This study searches 11 films that contain tellurium for an electron affinity of 3.47 eV within 0.04 eV. Each candidate is evaluated in turn with PBE as implemented in VASP 6.6.1.

The candidates are listed below together with their band gap, as obtained in earlier calculations.

| candidate | crystal structure | film | band gap (eV) |
|---|---|---|---|
| Ge4SnTe4S(11-20) | R3m | 6.3 Å | 0.67 |
| MgTe(10-10) | P6_422 | 14.2 Å | 1.64 |
| BiSb3Te3Se3(010) | Cm | 8.3 Å | 0.95 |
| Cd3TeSeS(010) | Cm | 4.4 Å | 2.00 |
| AgSbTe2(11-20) | R-3m | 8.7 Å | 0.28 |
| GeTe(100) | Pnma | 6.0 Å | 0.85 |
| Pb3TeSe2(100) | Immm | 9.6 Å | 0.80 |
| Ge5Te4S(010) | Cm | 6.2 Å | 0.70 |
| Mg3TeSeS(11-20) | P3m1 | 6.4 Å | 2.32 |
| MgZnTe2(110) | Pmc2_1 | 11.6 Å | 1.96 |
| Mg3Te2S(10-10) | – | 12 Å, S at the surface | 2.30 |

The choice of candidates is guided by the observation, from earlier results for films that contain tellurium, that a larger band gap tends to coincide with a smaller electron affinity.

For the first candidate, Ge5Te4S(010), the calculated electron affinity is 4.27 eV. Since the result lies above the target, the next candidate should have a larger band gap. The choice is Mg3TeSeS(11-20) (2.32 eV), giving 3.29 eV. A linear estimate based on the two latest results gives a band gap of about 2.02 eV. The closest remaining crystal, Cd3TeSeS(010) (2.00 eV), yields 3.72 eV. Joining the two most recent results with a straight line indicates a band gap of roughly 2.19 eV. Mg3Te2S(10-10), at 2.30 eV, is the closest remaining choice and returns 3.38 eV. The search concludes without identifying a suitable crystal. The data gathered so far, together with the search criterion, place the required band gap in the range 2.00 eV to 2.30 eV, yet no candidate still awaiting calculation lies in this range. The nearest value, 3.38 eV, belongs to Mg3Te2S(10-10).